Setting the minimum direct gap of MgZnO2 (Pmc2_1) by varying the thickness of a film with (010) faces

Which thickness of a film with (010) faces gives MgZnO2 (Pmc2_1) a minimum direct gap of 1.609 eV, allowing 0.020 eV? The answer comes from calculations with PBEsol, run in the unnamed code. Runs can only be done at 5.6, 11.2, 16.8 and 22.4 Å. Nothing in between is available.

The search begins at 5.6 Å, with a result of 2.093 eV. With the first run at an extreme setting giving too high a value, there was only one way to go, and 16.8 Å was run next, giving 1.658 eV. The value moved toward the target without reaching it. Going further, to 22.4 Å, gives 1.613 eV. That is close enough to the target of 1.609 eV, so the search stops here after three runs.